Suppose we want the mean nearest-neighbour distance of HfTaNb2C4 (Cmmm) to be 2.2385 Å, give or take 0.0005 Å. What pressure is needed? Calculations with PBE, using VASP, will tell us. You cannot pick any setting you like, though. A run can be carried out at 0, 1.5, 3 and 4.5 GPa only.

Our first calculation is at 0 GPa. The result is 2.2462 Å. At the moment the value is too high. It helps to recall that pressure usually brings the atoms closer together. Following this, we choose 3 GPa, and the result is 2.2388 Å. This is within the tolerance, so the search ends here.